The question here is at which biaxial strain in the (0001) plane the density of Mg2TiGeO6 (R3) reaches 4.33 g/cm³, within 0.01 g/cm³, and calculations with PBEsol in VASP 6.6.1 are used to answer it. At our disposal are runs at the settings 0, +1.2, +2.4 and +3.6 % and at no others, and it is within this set that the answer has to be found.

The first run, at 0 %, gives 4.40 g/cm³.

It is known that stretching a crystal usually lowers its density. With the current value too high, this fixes the side on which the search must continue, and the run with +1.2 % returned 4.33 g/cm³. This meets the target 4.33 g/cm³ within the tolerance, which concludes the search after two runs.